Which of the crystals of space group Fmm2 reaches a target mean nearest-neighbour distance

Among 8 crystals of space group Fmm2, we look for a mean nearest-neighbour distance of 2.0482 Å within 0.0200 Å, computing each candidate with PET-OMat-S+D3(BJ) in UPET.

We start from the mean atomic mass, which is known for all candidates:

| candidate | mean atomic mass (u) |
|---|---|
| Zn4BeCdHg2Te4Se4 | 100.65 |
| AlGaIn2As4 | 78.25 |
| Mg2Hg2SeS3 | 78.12 |
| AlGaIn2N4 | 47.80 |
| AlGaIn2P4 | 56.28 |
| AlGaIn2Sb4 | 101.67 |
| CoCu2SnS4 | 54.12 |
| Cs2MnH3F3 | 42.31 |

For crystals of space group Fmm2, earlier results link a higher mean atomic mass with a larger mean nearest-neighbour distance in most cases. The next choice relies on this. We start with AlGaIn2As4. The calculation gives 2.5034 Å. Since the result is too high, we go to a lower mean atomic mass: Cs2MnH3F3, at 42.31 u, gives 2.0482 Å. That is within the tolerance, so the search has found its crystal.